The question is at which biaxial strain in the (100) plane the volume per atom of WMoSeS3 (Cm) comes to 17.616 Å³ to within 0.040 Å³. It is answered by calculations with PBE+D3(BJ) in VASP. Only the settings -3, -2, -1 and 0 % are available for the calculations.

Run 1, at 0 %, gives 17.922 Å³. At this stage the result is too high, and stretching a crystal usually gives it more volume. Setting −2 % is therefore run next. It gives 17.334 Å³. Estimate (straight line through the last two runs): about −1.0 %. Next run at −1 %, nearest available. Result: 17.628 Å³. With this result inside the tolerance, the search is concluded.